This search looked for a crystal among 9 crystals of space group I-4 whose mean nearest-neighbour distance came to 2.505 Å within 0.010 Å, calculating each candidate in turn with r2SCAN+SOC in the unnamed plane-wave code. For all candidates, the mean atomic mass had been known in advance:

| candidate | mean atomic mass (u) |
|---|---|
| AlCu2BSe4 | 60.10 |
| In2CuAgSe4 | 89.62 |
| GaCu2BSe4 | 65.44 |
| TlCu2BSe4 | 82.27 |
| InCu2BSe4 | 71.08 |
| MgSi2GeN4 | 26.14 |
| LiGaSnS4 | 46.23 |
| In2CuAgS4 | 66.16 |
| LiCuHgPbTe4 | 123.58 |

Since earlier results for crystals of space group I-4 had mostly paired a higher mean atomic mass with a larger mean nearest-neighbour distance, this relation was used to pick the next candidate. The search started with LiCuHgPbTe4, for which the result was 2.666 Å. Since the value was above the target, the search moved to a lower mean atomic mass with In2CuAgSe4, at 89.62 u, which gave 2.502 Å. This was the crystal that had been looked for, and the search ended.